Finding the biaxial strain in the (001) plane at which NbW2CN2 (Cm) reaches a target volume per atom

We want the biaxial strain in the (001) plane at which NbW2CN2 (Cm) has a volume per atom of 10.321 Å³. A tolerance of 0.020 Å³ is allowed. The runs use PBEsol in Quantum ESPRESSO 7.5. The available settings are -0.75, 0, +0.75 and +1.5 %. No other values can be run.

The search begins at -0.75 %, where the value is 10.213 Å³. The value so far is too low. Since stretching a crystal usually gives it more volume, the next setting is +0.75 %. It gives 10.418 Å³. From the last two runs, a linear estimate gives about +0.04 %. The closest setting we can use is 0 %. This gives 10.315 Å³. The tolerance is met, and no further run is needed.